Which of the sheets that contain oxygen has the required electron affinity

The task is to find which of 12 sheets that contain oxygen has an electron affinity of 5.83 eV, within 0.20 eV. The electron affinity is computed with PBE+D3(BJ) in GPAW 26.7.0, one candidate at a time. From earlier calculations, the band gap of each candidate is already known:

\begin{tabular}{lrr}
\hline
candidate & form & band gap (eV) \\
\hline
CdBiClO2 & 2 layers & 3.0 \\
NaBH4O4 & single layer & 4.7 \\
V2WMoO10 & 2 layers & 0.2 \\
LaBiS2O & single layer & 0.9 \\
ZrP2H2O6 & 2 layers & 4.3 \\
SI2O6 & single layer & 2.1 \\
Ti2CO2 & 2 layers & 1.0 \\
Mg2H2O3 & 3 layers & 2.8 \\
Si2CO2 & 2 layers & 2.7 \\
CuH2SO5 & single layer & 0.6 \\
BiClO & 2 layers & 2.7 \\
SbBrO & single layer & 1.8 \\
\hline
\end{tabular}

Among sheets that contain oxygen, a larger band gap has mostly gone with a smaller electron affinity in earlier results, and this guides which candidate to try next.

First up is BiClO, with a calculated electron affinity of 4.79 eV. Too low. We move to a crystal with a smaller band gap, namely SbBrO (1.8 eV), which gives 4.94 eV. To bring the value up toward the target, we try a smaller band gap. Ti2CO2, at 1.0 eV, gives 5.69 eV. That meets the requirement, and this crystal is the one the search was after. The search took three runs.